Screening crystals of space group I-4m2 that contain tellurium for a specified volume per atom

Among 8 crystals of space group I-4m2 that contain tellurium, a volume per atom of 33.31 Å³, within 0.30 Å³, is sought. Each candidate is calculated in turn with optB88-vdW in SIESTA.

For all candidates the mean atomic mass is known and listed below.

```json
[
  {"candidate": "Cd5TeSe2S2", "mean atomic mass (u)": 91},
  {"candidate": "PbBi2Te4", "mean atomic mass (u)": 162},
  {"candidate": "Zn5TeSe2S2", "mean atomic mass (u)": 68},
  {"candidate": "Mg5TeSe2S2", "mean atomic mass (u)": 47},
  {"candidate": "In2AgAsTe2", "mean atomic mass (u)": 111},
  {"candidate": "In2CuAsTe2", "mean atomic mass (u)": 104},
  {"candidate": "Sc2SnTe4", "mean atomic mass (u)": 103},
  {"candidate": "Sc2GeTe4", "mean atomic mass (u)": 96}
]
```

The choice is guided by earlier results for crystals of space group I-4m2 that contain tellurium: a higher mean atomic mass usually comes with a larger volume per atom.

The first candidate is Zn5TeSe2S2, with a volume per atom of 23.66 Å³.

The result lies below the target, so PbBi2Te4 is tried next, as its mean atomic mass is higher (162 u). It gives 37.61 Å³.

This is too high, so the next candidate has a lower mean atomic mass: In2AgAsTe2, with 111 u. It gives 33.19 Å³.

With 33.19 Å³, In2AgAsTe2 meets the target.